Selecting a crystal from the crystals that contain silicon by its shear modulus

Calculations with the unnamed code at the PBEsol level were carried out candidate by candidate to find which of 12 crystals that contain silicon has a shear modulus of 56 GPa within 2 GPa. For each candidate, the table below gives the volume per atom obtained in earlier calculations.

```
candidate           volume per atom (Å³)
Ti3TaSi4 (Pmm2)                     14.8
TiTaW2Si4 (Pmm2)                    14.8
Si3Sn3N8 (Cc)                       13.4
NbNi2Si2 (I4/mmm)                   12.7
Ti3NbSi2Ge2 (Pmmm)                  15.2
Ti6SiGe2 (P-62m)                    15.7
VSiC2 (R3m)                         10.8
Ti3MoSi4 (Pmm2)                     14.5
Si2Ge3C (P3m1)                      18.2
Ti3NbSi4 (Pmm2)                     14.8
CoSi2 (fluorite)                    12.5
Si2GeSn3N8 (Cm)                     11.0
```

The choice among the candidates is guided by earlier results for crystals that contain silicon, in which a larger volume per atom mostly came with a lower shear modulus. We began with Ti3NbSi4, whose shear modulus comes out as 88 GPa. The value lies above the target, and the next candidate, Si2Ge3C, has a larger volume per atom of 18.2 Å³. It yields 57 GPa. As this value agrees with 56 GPa within the tolerance, this is the crystal sought, and the search ends here.